## Search over thickness of a film with (11-20) faces for a target electron affinity of CdO (wurtzite)

I searched for the thickness of a film with (11-20) faces that gave CdO (wurtzite) an electron affinity of 5.107 eV within 0.030 eV, calculating each setting with r2SCAN in VASP. Before these runs, the structures had already been relaxed with PBEsol. I was limited to runs at 3.6, 5.4, 7.2 and 9.1 Å, so no intermediate settings were tried.

My first run was at 9.1 Å. It gave 5.194 eV. The result from the first run, made at an end setting, was too high. Because no setting existed past that end, the search could only continue in one direction, and 5.4 Å gave 4.773 eV. Between 5.4 Å and 9.1 Å the result crossed the target, so I picked 7.2 Å in that range. The result was 5.118 eV. Since that was close enough to 5.107 eV, no further runs were needed.

All runs mentioned so far are collected below in the order they were carried out.

```
thickness (Å)  electron affinity (eV)
9.1                             5.194
5.4                             4.773
7.2                             5.118
```